The task is to find, among 15 crystals that contain zirconium, a crystal with a formation energy of -3.39 eV/atom within 0.10 eV/atom. We calculate one candidate after another with PBEsol, using VASP.

Each candidate comes with a known mean atomic mass, listed in the table below.

| candidate | structure | mean atomic mass (u) |
|---|---|---|
| Zr6GaTe2 | P-62m | 97 |
| ZrTa5C6 | P-3m1 | 89 |
| ZrHfSiC | R3m | 77 |
| ZrHfNb2O8 | P2 | 49 |
| Zr3HfSe8 | P1 | 90 |
| ZrMoC | P31m | 66 |
| Zr2Ta3Si2C3 | R3m | 82 |
| Zr2HfS6 | P-3m1 | 61 |
| Ba2SrZr3O9 | Cmm2 | 52 |
| ZrFe2Sn | Heusler | 80 |
| Ba2Sc4ZrNbO12 | Pm | 42 |
| ZrIrP2 | P4/nmm | 86 |
| ZrW2MoN4 | P2/m | 76 |
| ZrHf3O8 | Pmmm | 63 |
| Ba2SrCaZr4O12 | I4/mmm | 48 |

The choice follows a trend from earlier results. In crystals that contain zirconium, the formation energy is mostly higher when the mean atomic mass is higher.

Our first calculation treats ZrIrP2 and gives a formation energy of -0.88 eV/atom. To bring the result down, we look for a crystal with a lower mean atomic mass. Ba2SrZr3O9, at 52 u, gives -3.40 eV/atom. That is close enough to -3.39 eV/atom, and the search ends with this crystal.